At which biaxial strain in the (0001) plane does the density of KMo3S3 (P6_3/m) reach 4.93 g/cm³, within 0.01 g/cm³? Calculations with PBEsol in VASP answer the question. Calculations are available only at -1.5, -1, -0.5 and 0 %.

Starting at 0 %, the result is 4.83 g/cm³. The value found up to this point is too low. Stretching a crystal usually lowers its density, so the search moves to -0.5 %, where the result is 4.88 g/cm³. Drawing a straight line through the last two results puts the target near -1.00 %. The run is made at -1 %, the nearest available setting, and gives 4.93 g/cm³. This meets the target of 4.93 g/cm³ within the tolerance, which ends the search.

The table below lists all of these runs in the order in which they were made.

| strain (%) | density (g/cm³) |
|---|---|
| 0 | 4.83 |
| -0.5 | 4.88 |
| -1 | 4.93 |